This search determines the biaxial strain in the (001) plane that brings the mean nearest-neighbour distance of HfTiO4 (Pnc2) to 1.920 Å, within 0.002 Å. Calculations use PBEsol and are performed in SIESTA. Runs are available only at the following settings: -2.4, -1.2, 0, +1.2 and +2.4 %.

The first run is made at 0 % and gives 1.911 Å. Because stretching a crystal usually moves its atoms apart, and the value obtained so far is too low, the search moves to +2.4 %. This run gives 1.931 Å. A straight line through the two most recent results crosses the target at approximately +1.1 %. Calculated at +1.2 %: 1.921 Å. The search is terminated: the tolerance is satisfied after three runs.